The question is at which strain along [010] under uniaxial stress the minimum direct gap of AlGa5N6 (Cm) reaches 3.302 eV, within 0.004 eV. We answer it with HSE06@PBE calculations in GPAW. Structure relaxation was done first, with PBE, and the values here build on those structures. The settings we can actually compute are -3.6, -2.4, -1.2 and 0 %, and no others.

The first calculation is at −1.2 %, and it gives 3.291 eV. Too low, and with a single point the direction is unclear. A second run at −3.6 % gives 3.224 eV. That step went the wrong way, so we try 0 %, on the other side. It gives 3.310 eV. −1.2 % and 0 % are neighbouring settings, and the target of 3.302 eV lies between their results. Neither result is within the tolerance, though. The closer one is 0 %, at 3.310 eV. A straight line between the two results reaches 3.302 eV at about −0.5 %.